Finding the share of Ag replaced by Pt that gives TaAg4 (I4/m) a chosen Debye temperature

The aim is to find the share of Ag replaced by Pt at which TaAg4 (I4/m) has a Debye temperature of 238 K, within 3 K. The runs were made with PBEsol in the unnamed plane-wave code. Only the settings 0, 25, 50, 75 and 100 % are available for runs.

A first run is made at 75 %. It gives 300 K. This is too high. With only one run, the direction is not yet known, so a second run is made at 25 %. It gives 274 K. That step was in the right direction but too small, and the next run is at 0 %. It yields 237 K. This meets the target of 238 K within the tolerance, and no further runs are needed. Between the runs, the value would equal 238 K at roughly 0.7 %.

The following table records each of these runs in sequence, from the first to the last.

| share replaced (%) | elastic Debye temperature (K) |
|---|---|
| 75 | 300 |
| 25 | 274 |
| 0 | 237 |